We look for the pressure that brings the mean nearest-neighbour distance of HfTi6C7 (R-3m) to 2.156 Å within 0.002 Å, using PBE in SIESTA 5.4.2. Runs are possible at 0, 4, 8 and 12 GPa, and at no other setting.

A first run at 0 GPa returns 2.189 Å.

The current result is too high. We use the fact that pressure usually brings the atoms closer together and choose 8 GPa as the next setting. This run gives 2.166 Å.

A linear estimate puts the target at about 11.5 GPa. The closest available setting is 12 GPa, which yields 2.156 Å.

The result meets the target 2.156 Å within the tolerance, and we stop here after three runs.

The following table collects the runs in the sequence in which they are carried out.

```
pressure (GPa),mean nearest-neighbour distance (Å)
0,2.189
8,2.166
12,2.156
```